**Locating a desired band gap among crystals of two elements**

Calculations with AM05 in VASP, performed for one candidate at a time, were used to find which of 10 crystals of two elements has a band gap of 2.13 eV, within 0.10 eV. The crystal structures used here had previously been relaxed with PBE.

Known values of the mean atomic mass for all candidates are given in the following table.

| candidate | mean atomic mass (u) |
|---|---|
| NbMo (Cmmm) | 94 |
| Ni3Pd (P4/mmm) | 71 |
| GePb (zinc blende) | 140 |
| ZrO2 (P4_2/nmc) | 41 |
| Ta2O5 (Pmmn) | 63 |
| SiC (P6_3mc) | 20 |
| Ta5W3 (Im-3m) | 182 |
| Ga2O3 (R-3c) | 37 |
| AlW2 (P4_2/mnm) | 132 |
| BAs (zinc blende) | 43 |

In earlier results for crystals of two elements, those with a higher mean atomic mass were mostly found to have a smaller band gap, and the candidates were selected accordingly.

1. Starting with Ta5W3, we obtain a band gap of 0.00 eV.
2. Being too low, the value calls for a lower mean atomic mass. For NbMo, with 94 u, the result is 0.00 eV.
3. The result falls short of the target. Moving to a lower mean atomic mass, we calculated SiC (20 u) and obtained 2.12 eV.

This crystal is therefore the one sought, and the search ended after three runs.